The goal is to find the pressure at which the lattice parameter c for MnFe2Co4Ni5 (Pmmm) comes to 10.189 Å, within 0.009 Å. I ran PBEsol calculations in the unnamed plane-wave code at several settings. For reference, the setup only allows runs at 0, 4, 8 and 12 GPa.

Starting at 8 GPa, the result is 10.248 Å.

As the value is too high and pressure usually shortens the lattice parameters, the search shifts to 12 GPa. That run gave 10.194 Å.

Good enough, as it's inside the tolerance, and the search ends there.